The aim was to find the strain along [100] under uniaxial stress at which the volume per atom of ReWMo2S8 (Pmm2) reached 17.22 Å³, within 0.01 Å³. Calculations with PBE+D3(BJ) in VASP were used to answer this. Calculations could be carried out only at 0, +1, +2 and +3 %.

The first run, at +1 %, gave 17.30 Å³. Because stretching a crystal usually gives it more volume, a result that was too high indicated which side to search next. The workflow ran 0 % and obtained 17.22 Å³. The result lay close enough to the target of 17.22 Å³, so the search stopped here.